The task is to find, among 15 crystals that contain zinc, a crystal whose volume per atom is 23.3 Å³, to within 0.9 Å³. Each candidate is calculated in turn with SevenNet-l3i5+D3(BJ) in SevenNet 0.13.0.

We start from the mean atomic mass, which is known for all candidates. It is listed here:

<table>
<tr><th>candidate</th><th>structure</th><th>mean atomic mass (u)</th></tr>
<tr><td>ZnHgSe2</td><td>P6_3mc</td><td>106.0</td></tr>
<tr><td>ZnPb2I6</td><td>P3m1</td><td>137.9</td></tr>
<tr><td>ZnO</td><td>zinc blende</td><td>40.7</td></tr>
<tr><td>Mg2ZnO3</td><td>P-3m1</td><td>27.0</td></tr>
<tr><td>Zn3CdO4</td><td>P3m1</td><td>46.6</td></tr>
<tr><td>Mg3ZnO4</td><td>R-3m</td><td>25.3</td></tr>
<tr><td>Zn3PbTe4</td><td>P3m1</td><td>114.2</td></tr>
<tr><td>ZnTe</td><td>zinc blende</td><td>96.5</td></tr>
<tr><td>Mg3ZnF8</td><td>Pmmm</td><td>24.2</td></tr>
<tr><td>Mg3Zn2CdO6</td><td>Cm</td><td>34.3</td></tr>
<tr><td>ZnSnO2</td><td>P2_1/m</td><td>54.0</td></tr>
<tr><td>Zn3CdHg2Te6</td><td>Cm</td><td>122.9</td></tr>
<tr><td>MgZn2O3</td><td>Cmc2_1</td><td>33.8</td></tr>
<tr><td>ZnI2O6</td><td>P3</td><td>46.1</td></tr>
<tr><td>MgZn3Se4</td><td>Cm</td><td>67.0</td></tr>
</table>

The choice is guided by earlier results for crystals that contain zinc. In these, a higher mean atomic mass mostly comes with a larger volume per atom.

We begin with ZnSnO2. Its volume per atom comes out as 14.7 Å³. Below the target: a higher mean atomic mass is needed, and ZnHgSe2, at 106.0 u, gives 26.0 Å³. A linear estimate from the two most recent results suggests a mean atomic mass of roughly 93.6 u. The closest candidate left is ZnTe, at 96.5 u, which yields 28.3 Å³. With ZnTe, the value moved away from the target rather than towards it. The mean atomic mass alone does not decide the outcome, so the search goes on. Since the result is above the target, the next candidate has a lower mean atomic mass. The choice is MgZn3Se4 (67.0 u), which gives 23.6 Å³. With this result the search ends: this crystal is the one that was looked for.